The task is to find the pressure that brings the mean nearest-neighbour distance of ZnSn2O3 (Cmm2) to 2.0754 Å, within 0.0010 Å. Each run is a calculation with PBE+D3(BJ) in GPAW. Runs are possible only at the settings 0, 3, 6 and 9 GPa.

Start with a run at 0 GPa. This gives 2.0846 Å. We have a value that is too high. It is known that pressure usually brings the atoms closer together. That points the search toward 3 GPa. With 3 GPa we obtain 2.0753 Å. That completes the search. The answer is 3 GPa, with a value of 2.0753 Å, after two runs. For exactly 2.0754 Å, interpolation between the runs suggests about 2.97 GPa.